Searching crystals of space group Im-3m for a wanted Debye temperature

Here is how I searched 13 crystals of space group Im-3m for a Debye temperature of 407.55 K, within 10.00 K. The runs used PBEsol in the unnamed code, one candidate at a time.

These are the mean nearest-neighbour distances from earlier calculations, one per candidate.

| candidate | mean nearest-neighbour distance (Å) |
|---|---|
| Th4AsP3 | 3.059 |
| K4I3Cl | 3.580 |
| V7Pt | 2.571 |
| Hf3VCo4 | 2.653 |
| YSc3Cu4 | 2.829 |
| Sc4Al3Ru | 2.859 |
| TaW7 | 2.742 |
| V7Cu | 2.545 |
| Y3ScCu4 | 2.922 |
| K3W4O12 | 2.068 |
| Al4CoNi3 | 2.472 |
| Nb3W5 | 2.765 |
| GaNi4Ge3 | 2.521 |

The choice follows a trend seen for crystals of space group Im-3m: where the mean nearest-neighbour distance is larger, the Debye temperature is mostly lower.

The first candidate was TaW7. Its Debye temperature came out at 373.02 K. Too low. Next was Hf3VCo4, with a smaller mean nearest-neighbour distance of 2.653 Å. The result was 328.91 K. The result for Hf3VCo4 moved away from the target, against the rule of thumb. So mean nearest-neighbour distance isn't all that counts. I carried on with the search. Since the result is below the target, we look for a smaller mean nearest-neighbour distance. Al4CoNi3, at 2.472 Å, gives 511.55 K. A straight line through the last two results puts the target at a mean nearest-neighbour distance of about 2.575 Å. Of those left, V7Pt comes nearest, at 2.571 Å. It gave 408.45 K. That matches 407.55 K within the tolerance. This is the one. It took four runs.